Search among crystals that contain manganese for a set maximum lasting d-shell moment

The aim is to find, among 15 crystals that contain manganese, one with a maximum lasting d-shell moment of 0.729 μB to within 0.100 μB. Each candidate is calculated in turn with PBEsol+DMFT in w2dynamics. Before these calculations, all structures were relaxed with a different method, PBEsol. The DMFT results are for the paramagnetic state at 600 K.

The table lists the maximum instantaneous d-shell moment for each candidate, taken from earlier calculations.

```
candidate      structure  max. instantaneous moment of a d shell (μB)
Mn2GaCo            F-43m                                          3.0
MnFe3              Fm-3m                                          2.7
MnIn2AgSe3S           Cm                                          4.2
BaMn2In2          I4/mmm                                          3.8
MnFe                R-3m                                          2.1
LaMnPO            P4/nmm                                          2.4
Mn5CoSi6            Immm                                          2.2
Mn4Al5Fe          P4/mmm                                          2.7
KMnSb             P4/nmm                                          4.7
MnFeIr6           P4/mmm                                          2.3
MnIn2AgSeS3           Cm                                          4.2
BaMn2Al2          I4/mmm                                          3.5
Ti2MnAl2FePd2      P-4m2                                          1.9
CaMn2P2            P-3m1                                          2.5
Sr3MnN3           P6_3/m                                          2.2
```

Among crystals that contain manganese, a larger maximum instantaneous d-shell moment has mostly gone with a larger maximum lasting d-shell moment in earlier results, and the search uses this as a guide.

Starting with BaMn2Al2, we obtain 3.366 μB. The result exceeds the target. We move to a smaller maximum instantaneous d-shell moment and take Ti2MnAl2FePd2 (1.9 μB), which yields 0.735 μB. Ti2MnAl2FePd2 meets the target with 0.735 μB, after two runs.